**Finding the biaxial strain in the (001) plane that gives Cs2RbAsBr6 (Fm-3m) the wanted volume per atom**

At which biaxial strain in the (001) plane does the volume per atom of Cs2RbAsBr6 (Fm-3m) come to 42.4 Å³, within 0.1 Å³? Calculations with PET-OMat-S in UPET answer this. The settings that can be run are 0, +0.5, +1 and +1.5 %, and nothing in between.

At +1 %, the first run gives 42.8 Å³. So far the result is too high, and it is known that stretching a crystal usually gives it more volume. The search therefore continues with +0.5 % and obtains 42.4 Å³. Since this is within the tolerance, no further runs are needed. In total the search took two runs.